At which share of Zr replaced by Ti does the mean nearest-neighbour distance of Zr4HfN5 (Immm) come to 2.116 Å, within 0.007 Å? We run PBEsol calculations in VASP 6.6.1 to find out. At present the workflow accepts just the settings 0, 25, 50, 75 and 100 %.

We start at 25 % and get 2.212 Å. Too high so far. To learn which way to go, we add a run at 75 %, which gives 2.150 Å. Still short of the target, we push further to 100 %, which gives 2.112 Å. The result matches 2.116 Å within the tolerance, and the search stops after three runs. If we interpolate between the runs, exactly 2.116 Å falls at about 97.4 %.

The next table summarizes all runs described above, in the order in which we carried them out.

| share replaced (%) | mean nearest-neighbour distance (Å) |
|---|---|
| 25 | 2.212 |
| 75 | 2.150 |
| 100 | 2.112 |